## A screen of crystals that contain selenium by band gap

Here the question is which of 9 crystals that contain selenium gives a band gap of 1.138 eV. A deviation of 0.090 eV is allowed. The band gap is calculated candidate by candidate, using LDA in Quantum ESPRESSO. The structures came from an earlier relaxation. That relaxation used PBEsol. No calculation is needed for the mean atomic mass. It is known for every candidate, as listed.

```
candidate    structure  mean atomic mass (u)
PtTeSe            P3m1                133.88
TaNbSe5           Amm2                 95.53
Mg2CrSeO8         Amm2                 25.63
NaYSe2            R-3m                 67.46
Cd4HgSe2S3         R3m                 90.44
Na2MgSeS    I2_12_12_1                 36.26
Zn4Te3Se            Pm                 90.41
Pd2TeSeS2           Pc                 80.59
NaLiAs2Se4          Cm                 61.96
```

For crystals that contain selenium, earlier results link two properties. When the mean atomic mass is higher, the band gap is mostly smaller. The search follows this trend. Cd4HgSe2S3 is calculated first. The result is 0.000 eV. That is too low. So the next crystal should have a lower mean atomic mass. The choice is NaYSe2, with a mean atomic mass of 67.46 u. It gives 1.675 eV. A linear estimate points to a mean atomic mass of roughly 74.83 u. Of the remaining crystals, Pd2TeSeS2 is closest, with 80.59 u. The calculation gives 0.000 eV. Consider where the search now stands. Judging by the results and the search rule, the wanted mean atomic mass lies between 67.46 u and 80.59 u. Every candidate still untried falls outside this interval. The best result so far is that of NaYSe2. It reached 1.675 eV. The search therefore closes without a match.